Target electron affinity in films that contain copper

Target: an electron affinity of 4.519 eV, within 0.090 eV. Candidates: 11 films that contain copper. Method: PBEsol in GPAW, one candidate at a time. The table lists the band gap of each candidate from earlier calculations.

| candidate | crystal structure | film | band gap (eV) |
|---|---|---|---|
| Al3Cu2AgO6(100) | C2/m | 19.4 Å | 0.54 |
| SrCuO2(001) | Cmcm | 7.8 Å | 0.60 |
| CdCu2GeSe4(100) | I-42m | 11.5 Å | 0.76 |
| CuBS2(110) | I-42d | 7.0 Å | 1.41 |
| ScInCu2O4(010) | C2/m | 8.1 Å | 0.82 |
| Cu2AsBr(11-20) | P3m1 | 5.3 Å | 0.31 |
| InCuSe2(110) | I-42d | 10.2 Å | 0.54 |
| TlCuSe2(110) | I-42d | 6.2 Å | 0.26 |
| CuAgBrCl(11-20) | P3m1 | 4.0 Å | 1.48 |
| LiCuS(101) | P4_2/mmc | 12.7 Å | 0.89 |
| YCuSO(11-20) | R3m | 9.5 Å | 1.62 |

In earlier results for films that contain copper, the band gap and the electron affinity mostly move in opposite directions. A larger band gap points to a smaller electron affinity. This guides the search.

1. We start with CuAgBrCl(11-20). It gives 3.638 eV.
2. Below the target, so we move to a smaller band gap. LiCuS(101) has 0.89 eV and gives 2.655 eV.
3. The result for LiCuS(101) moved away from the target, against the rule of thumb. So band gap is not all that counts. The search goes on. Being too low, the result pointed to a crystal with a smaller band gap. That was TlCuSe2(110), at 0.26 eV, with a result of 4.737 eV.
4. A linear estimate from the last two results gives a band gap of about 0.33 eV. The closest remaining candidate is Cu2AsBr(11-20), at 0.31 eV. The result is 4.500 eV.

This is the crystal the search looked for.